We are looking among 11 crystals that contain boron for one with a shear modulus of 204.00 GPa, give or take 6.00 GPa. Candidates are calculated one by one with PBE in GPAW.

Here is the mean nearest-neighbour distance of each candidate, taken from earlier calculations:

| candidate | structure | mean nearest-neighbour distance (Å) |
|---|---|---|
| NiB | CsCl type | 2.18 |
| CaPbB4C4 | I422 | 1.80 |
| NbB2 | P6/mmm | 2.01 |
| InBAs2 | P-4m2 | 2.30 |
| AlBAs2 | P-4m2 | 2.24 |
| BAs | zinc blende | 2.09 |
| AlGa2BAs4 | Pm | 2.30 |
| BP | zinc blende | 1.97 |
| Ti2MoB6 | R-3m | 1.96 |
| AlBAs2 | P3m1 | 2.20 |
| ScBN2 | P4/mmm | 2.11 |

For crystals that contain boron, earlier results point to a trend: as the mean nearest-neighbour distance goes up, the shear modulus mostly goes down. So a larger mean nearest-neighbour distance suggests a lower shear modulus, and we pick accordingly. The first candidate is Ti2MoB6, and its shear modulus comes out at 234.44 GPa. Too high. Next is BAs, whose mean nearest-neighbour distance is larger at 2.09 Å, and it gives 125.47 GPa. From the last two runs, a linear estimate suggests a mean nearest-neighbour distance near 2.00 Å. NbB2 is closest among the rest at 2.01 Å, and it comes out at 207.85 GPa. The search is done, since this crystal is the match. Total: three runs.